The goal was to identify which of 12 films that contain sulfur has an ionisation energy of 5.7 eV to within 0.1 eV. For this purpose, the ionisation energy was calculated with LDA in VASP 6.6.1, one candidate after another.

Earlier calculations provide the band gap for each candidate, and these values are collected in the following table.

| candidate | crystal structure | film | band gap (eV) |
|---|---|---|---|
| AgGaS2(110) | I-42d | 5.9 Å | 1.65 |
| SrPb2S3(001) | – | 9 Å, Pb at the surface | 0.96 |
| Mg3ZnS4(110) | P4/mmm | 5.1 Å | 1.96 |
| MgHgS2(11-20) | R3m | 4.1 Å | 2.49 |
| CuAsS(100) | Pnma | 5.6 Å | 0.34 |
| Pb2SeS(11-20) | R3m | 4.2 Å | 1.53 |
| Sn2Pb3S5(001) | – | 15 Å, Sn at the surface | 0.47 |
| Mg4Se3S(11-20) | R3m | 6.2 Å | 2.62 |
| Zn2GeS4(101) | I-42m | 4.7 Å | 2.74 |
| K2PtS2(010) | Immm | 6.9 Å | 1.32 |
| Pb3TeSeS(11-20) | P3m1 | 6.4 Å | 0.41 |
| Bi3SbTe4S2(010) | Cm | 4.2 Å | 1.08 |

Earlier results for films that contain sulfur link a larger band gap to a higher ionisation energy in most cases, and this tendency served as a guide in choosing among them. For the first candidate, Zn2GeS4(101), we obtain an ionisation energy of 6.5 eV. The value exceeds the target, and we therefore selected Mg3ZnS4(110), whose band gap of 1.96 eV is smaller. Its calculation gives 5.7 eV. Its value matches the target of 5.7 eV within the tolerance, so this is the crystal that was sought.